### Finding the strain along [100] under uniaxial stress that sets the mean nearest-neighbour distance of Ti2TaNbW4 (P2/m)

For Ti2TaNbW4 (P2/m) we seek the strain along [100] under uniaxial stress that brings its mean nearest-neighbour distance to 2.733 Å, allowing a tolerance of 0.001 Å. The calculations are run with PBEsol in the unnamed plane-wave code. Runs are available at -0.75, 0, +0.75 and +1.5 % only, so the answer must be sought among these settings.

We begin at +0.75 % and obtain 2.727 Å. The value is below the target. One run alone does not show the direction to move in, so we try +1.5 % next and obtain 2.724 Å. The straight line through the last pair of points crosses the target at about -0.75 %, so the next run is at -0.75 %, the nearest setting. It yields 2.733 Å. This is within the tolerance, so the search stops here.